ZnPb3S4 (R-3m): finding the pressure that gives the wanted density

Goal: a density of 7.9 g/cm³ for ZnPb3S4 (R-3m), within 0.1 g/cm³, by adjusting the pressure. Calculations: PBE+D3(BJ), CP2K. I have 0, 2, 4 and 6 GPa to choose from when setting up runs, and nothing in between.

I started at 0 GPa, which gives 7.3 g/cm³. The result so far is too low. Since pressure raises the density, I moved to 2 GPa, which gives 7.5 g/cm³. Drawing a straight line through the last two results puts the target near 6.0 GPa. So next is 6 GPa, giving 7.9 g/cm³. That is within the tolerance, so the search ends here.